Target: a bulk modulus of 64 GPa ± 5 GPa, sought among 11 crystals that contain indium. Each candidate is a separate PET-OMAD-S calculation in UPET 0.3.1. The candidates and their mean nearest-neighbour distances, as obtained in earlier calculations, are as follows:

| candidate | structure | mean nearest-neighbour distance (Å) |
|---|---|---|
| YScInN3 | Cmmm | 2.25 |
| NbInC2 | P6_3mc | 2.05 |
| AlIn3Hg2Se8 | C2 | 2.54 |
| In7SbAs5P | R3m | 2.63 |
| Cs2InAgBr3Cl3 | Cmcm | 2.82 |
| Sc4AlInN6 | Pmmm | 2.19 |
| Ga2In4AsP5 | Pm | 2.45 |
| AlGaInSb3 | P1 | 2.68 |
| GaInSe2 | R-3m | 2.82 |
| Sc3InB | Pm-3m | 2.51 |
| Ga3InTl4Se8 | P-42m | 2.66 |

The choice was guided by earlier results for crystals that contain indium: where the mean nearest-neighbour distance is larger, the bulk modulus is mostly lower.

Ga3InTl4Se8 is calculated first and gives 30 GPa.

With the result too low, the next choice is AlIn3Hg2Se8, which has a smaller mean nearest-neighbour distance (2.54 Å). The calculation gives 30 GPa.

To bring the value up, a candidate with a smaller mean nearest-neighbour distance is needed. Ga2In4AsP5, whose mean nearest-neighbour distance is 2.45 Å, gives 66 GPa.

The search ends with this crystal, whose result is within the tolerance.